### KF (rock salt): solving for the biaxial strain in the (111) plane that yields a given volume per atom

The question here is at which biaxial strain in the (111) plane the volume per atom of KF (rock salt) reaches 19.48 Å³, within 0.03 Å³. We answer it with PBE+D3(BJ) calculations in GPAW. The settings available for a run are 0, +1.2, +2.4 and +3.6 %, and nothing in between.

The first run, at 0 %, gives 19.03 Å³. We know that stretching a crystal usually gives it more volume. With the current value too low, the workflow steps to +2.4 % and obtains 19.48 Å³. Since the value is within the tolerance, the workflow stops at this point.